This search looks for the biaxial strain in the (0001) plane at which MgGeN2 (P3m1) has a volume per atom of 12.663 Å³, within 0.040 Å³. Each run uses MACE-MPA-0 in MACE 0.3.16. Runs are available only at -2, -1, 0, +1 and +2 %.

The first setting is 0 %. It gives 12.499 Å³.

The last result was too low. The next setting was chosen on the side indicated by a known effect. That effect is that stretching a crystal usually gives it more volume. With +1 %, the value is 12.683 Å³.

The target of 12.663 Å³ is reached within the tolerance. The search ends here after two runs.

By interpolation, the setting for exactly 12.663 Å³ is about +0.89 %.